### Which share of Ga replaced by B brings the lattice parameter a of GaAs (zinc blende) to a set value?

We look for the share of Ga replaced by B that brings the lattice parameter a of GaAs (zinc blende) to 5.01 Å, with a tolerance of 0.04 Å. Each run uses PBEsol in VASP. You can run the calculation only at 0, 25, 75 and 100 %.

The first run, at 0 %, gives 5.66 Å. The first value is too high, and the setting behind it already lies at the edge of the range. The remaining candidates all lie on one side, and 75 % comes next. It yields 5.01 Å. This lies within the tolerance, so the search stops.